Which thickness of a film with (10-10) faces gives CdS (wurtzite) an ionisation energy of 5.943 eV, within 0.010 eV? Runs with r2SCAN+D4 in the unnamed code settle it. The available settings are 3.6, 7.1, 10.7 and 14.3 Å, and no others.

At 10.7 Å, the first result is 6.181 eV. Since one run cannot tell which way lowers the value, the next run is at 3.6 Å, giving 5.944 eV. That meets the target 5.943 eV within the tolerance. Search complete after two runs.